**SiC (zinc blende): determination of the share of Si replaced by Ta required for a specified lattice parameter a**

We require the share of Si replaced by Ta that brings the lattice parameter a of SiC (zinc blende) to 4.5200 Å (tolerance 0.0200 Å). Runs were made with GPAW at the PBE level. For this study, calculations are possible at 0, 25, 75 and 100 % and at no other setting.

A first calculation at 100 % yields 4.8325 Å. Because the first setting was at the edge of the range and its value was too high, the remaining settings all lie in one direction. 75 % follows and returns 4.7413 Å. A straight line through the last two runs reaches the target at about 14 %. The nearest available setting is 25 %, which gives 4.5262 Å. The value falls within tolerance, which concludes the search after three runs.